**Steering TaNbSb2O10 (Pm) towards a target band gap through the biaxial strain in the (001) plane**

The question is simple: for which biaxial strain in the (001) plane does the band gap of TaNbSb2O10 (Pm) come to 1.253 eV, within a margin of 0.040 eV? Calculations with PBEsol in VASP supply the answer. Only certain settings are open to the calculations here, namely -2.4, -1.2, 0, +1.2 and +2.4 %.

A first calculation at 0 % comes out at 0.838 eV. So far the value is too low, and with a single run there is no telling which direction helps. At +2.4 %, the second run gives 0.423 eV.

If the last two results are joined by a straight line, the target lies at about -2.4 %. The nearest setting available, -2.4 %, gives 1.253 eV. The result is within the tolerance, so the search finishes after three runs.

The full sequence of calculations, as described above, is set out in the table below.

```
strain (%)	band gap (eV)
0	0.838
2.4	0.423
-2.4	1.253
```